## Finding the biaxial strain in the (0001) plane that gives TiMo3CN3 (P3m1) a set volume per atom

VASP calculations with PBEsol guide the search. The target is a volume per atom of 9.95 Å³ for TiMo3CN3 (P3m1), within 0.02 Å³. We vary the biaxial strain in the (0001) plane. The runs exist for -1.6, -0.8, 0, +0.8 and +1.6 %, and for no other settings.

Run one uses -1.6 % and yields 9.59 Å³.

Here stretching a crystal usually gives it more volume. Our result is too low, so 0 % is the sensible next step. It yields 9.83 Å³.

We draw a straight line through the last two results. It hits the target near +0.80 %. We run at +0.8 %, the closest setting, and get 9.95 Å³.

This is close enough. We end the search here.